For Al4As3P (R3m), we want a mean nearest-neighbour distance of 2.4377 Å (within 0.0010 Å) and ask which biaxial strain in the (0001) plane gives it. Calculations with PET-MAD-S 1.6 in UPET 0.3.1 were used to find out. Only the settings -3, -1.5, 0, +1.5 and +3 % were possible for the runs.

The run at -3 % comes out at 2.3902 Å.

So far the value is too low. We know that stretching a crystal usually moves its atoms apart, so the next step was -1.5 %, which gave 2.4078 Å.

From a straight line through the last two runs we expect the target at about +1.0 %. The nearest setting is +1.5 %, giving 2.4375 Å.

That is within the tolerance, so the search stops here.